This search goes through 12 crystals of two elements to find one with a Young's modulus of 90.58 GPa, within 3.00 GPa. Candidates are calculated one by one with MACE-MPA-0+D3(BJ), using MACE 0.3.16.

The table below lists the volume per atom for each candidate. These values come from earlier calculations.

| candidate | structure | volume per atom (Å³) |
|---|---|---|
| WS2 | R3m | 17.67 |
| ThS3 | P2_1/m | 24.34 |
| Lu2O3 | R-3c | 13.34 |
| ZnO | zinc blende | 12.16 |
| ZnSe | wurtzite | 22.92 |
| InP | wurtzite | 25.89 |
| Sb2Te3 | Pnma | 32.44 |
| BaS | rock salt | 32.75 |
| AgCl | wurtzite | 26.74 |
| B2S3 | P3_121 | 17.83 |
| AlAs | wurtzite | 22.90 |
| SiS2 | P4_2/nmc | 20.35 |

Earlier results for crystals of two elements show that those with a larger volume per atom mostly have a lower Young's modulus. This rule guides the choice of the next candidate.

We start with ThS3, which gives 49.03 GPa. The value is short of the target, so a crystal with a smaller volume per atom comes next. For SiS2, with 20.35 Å³, the result is 46.53 GPa. Here the rule of thumb fails. The result for SiS2 moved away from the target, so the volume per atom is not the whole story. We keep searching. To raise the result, we choose a smaller volume per atom. The candidate Lu2O3 (13.34 Å³) gives 210.37 GPa. From the last two results, a straight line points to a volume per atom near 18.47 Å³. B2S3 is nearest among those left, with 17.83 Å³, and gives 47.85 GPa. Linear estimate from the last two results: volume per atom about 16.65 Å³. The nearest remaining candidate, WS2 at 17.67 Å³, gives 92.24 GPa. The result lies within the tolerance around the target, which makes this crystal the answer to the search.